# Pressure as a control of the lattice parameter c in NiPdPt2Ge4 (Pm)

At which pressure does the lattice parameter c of NiPdPt2Ge4 (Pm) come to 6.0171 Å, within 0.0040 Å? We answer this with WC calculations in SIESTA. Calculations are available only at 0, 1.5, 3, 4.5 and 6 GPa.

A first run at 0 GPa returns 6.0968 Å. The value so far is too high. Since pressure usually shortens the lattice parameters, the next run used 1.5 GPa, which gave 6.0784 Å.

Drawing a straight line through the last two results gives about 6.5 GPa for the target. At 6 GPa, the nearest setting available, the result is 6.0146 Å. With this, the search for 6.0171 Å is complete after three runs.